I want to find, among 12 crystals that contain magnesium, one with a minimum direct gap of 9.3 eV, within 0.1 eV. I compute the candidates one after another with HSEsol in VASP. I took the crystal structures from a previous relaxation with PBEsol.

For every candidate I already have the mean atomic mass:

| candidate | mean atomic mass (u) |
|---|---|
| Mg2Ge (antifluorite) | 40.4 |
| SrMgHfTiO6 (F-43m) | 43.4 |
| MgSiAs2 (I-42d) | 50.6 |
| MgTiAl2O6 (R-3) | 22.2 |
| Mg2TeS (P3m1) | 52.1 |
| Mg2SiS4 (spinel) | 29.3 |
| MgCu2SnS4 (I-4) | 49.8 |
| MgHg2SeS2 (P3m1) | 94.8 |
| MgHgS2 (P-4m2) | 72.3 |
| MgF2 (rutile) | 20.8 |
| MgCd4Te3Se2 (I-4m2) | 101.5 |
| Mg4TiSnO8 (F-43m) | 28.0 |

In earlier results for crystals that contain magnesium, the ones with a higher mean atomic mass have mostly shown a smaller minimum direct gap. This guides which candidate I try next.

For the first candidate, Mg2Ge, the result is 1.7 eV. The value is below the target. I move to MgF2, whose mean atomic mass is lower (20.8 u), and obtain 9.3 eV. This crystal is the one I was looking for, so the search ends here.